# MgCdPb2O4 (P4mm): reaching a target minimum direct gap by varying the pressure

This search concerns MgCdPb2O4 (P4mm). We want its minimum direct gap to come to 1.35 eV, within 0.02 eV, by choosing the pressure. Each setting is calculated with rev-vdW-DF2 in VASP 6.6.1. Only a fixed set of settings is available. These are 0, 2, 4 and 6 GPa.

We begin with 0 GPa. This gives 1.51 eV.
The first run sits at one end of the available settings. Its value is too high. Settings on one side remain to be tried. Next comes 2 GPa, with a result of 1.39 eV.
The last change helped, but not enough. We go on to 4 GPa, which gives 1.30 eV.
The search ends without a match. The results for 2 GPa and 4 GPa lie on either side of 1.35 eV. Both miss the tolerance. We report 2 GPa, with 1.39 eV, as the closest. Between the two results, a straight line reaches 1.35 eV at about 2.9 GPa.

Here are all of these runs in one table. The first row is the earliest run.

```
pressure (GPa),minimum direct gap (eV)
0,1.51
2,1.39
4,1.30
```